The aim is to find the share of O replaced by N for which TiO2 (C2/m) has a distance to the site's neighbours of 1.8825 Å, to within 0.0008 Å. Calculations with r2SCAN, carried out in the unnamed plane-wave code, serve this purpose. Calculations can be performed only at the following settings: 0, 3.12, 6.25 and 12.5 %.

The first run, at 12.5 %, gives 1.8869 Å. The search began at the edge of the range of settings, where the computed value proved too high. All remaining candidates lie on a single side, and among them 3.12 % is examined next, with a result of 1.8829 Å. The value falls within the accepted tolerance, which brings the search to an end after two runs.